Using SevenNet-0+D3(BJ) in SevenNet, we look through 14 crystals of space group I4_1/amd that contain oxygen one by one for a density of 7.970 g/cm³, within 0.200 g/cm³. We already have the mean atomic mass for all the candidates. It is given in the table below.

```
candidate  mean atomic mass (u)
LiLuO2                     53.5
LuVO4                      48.3
HfSiO4                     45.1
ScAsO4                     30.6
H2O                         6.0
ZrO2                       41.1
SiO2                       20.0
LiScO2                     21.0
ScPO4                      23.3
TiO2                       26.6
BaCu2O2                    59.3
LiBiO2                     62.0
GeO2                       34.9
MgZnO2                     30.4
```

Previous results for crystals of space group I4_1/amd that contain oxygen point to a trend: a higher mean atomic mass mostly comes with a higher density. The search follows this trend. A first calculation, for GeO2, yields a density of 5.473 g/cm³. Since the value is too low, a crystal with a higher mean atomic mass comes next. That is BaCu2O2, at 59.3 u, and it yields 6.005 g/cm³. The value falls short of the target, which points to a higher mean atomic mass. The next candidate is LiBiO2, with 62.0 u, giving 7.900 g/cm³. With 7.900 g/cm³, LiBiO2 meets the target of 7.970 g/cm³, after three runs in total.